Which of 15 crystals that contain silicon has a density of 9.268 g/cm³, within 0.200 g/cm³? Candidates are run in turn with PET-MAD-S 1.6 in UPET 0.3.1. The known mean atomic mass of each candidate is listed below.

| candidate | structure | mean atomic mass (u) |
|---|---|---|
| Ag6SiSb | Pmm2 | 99.63 |
| YNi2Si2 | I4/mmm | 52.49 |
| Ti2WSi6 | C222 | 49.79 |
| ZrSi3C4 | P3m1 | 27.94 |
| Si10Ge5Sn | P1 | 47.67 |
| SiGe | P-3m1 | 50.36 |
| ZrTaSi2 | R-3m | 82.09 |
| Si2GeN4 | I-42d | 26.40 |
| ZrSi3 | I4/mmm | 43.87 |
| TiV2Si6 | C222 | 35.36 |
| Ni3PdSi2Ge2 | Pm | 60.49 |
| HfSiO4 | I4_1/amd | 45.10 |
| Si2Ge3Pb | Imm2 | 80.21 |
| IrSi | Pnma | 110.15 |
| Zr2Si3GeN8 | R3m | 32.24 |

For crystals that contain silicon, earlier results link a higher mean atomic mass to a mostly higher density. The next candidate is chosen on that basis.

Run 1: ZrTaSi2, 7.595 g/cm³. Too low. Moving to a higher mean atomic mass, Ag6SiSb (99.63 u) is calculated and yields 9.161 g/cm³. The value agrees with 9.268 g/cm³ within tolerance, which identifies this crystal as the one being searched for.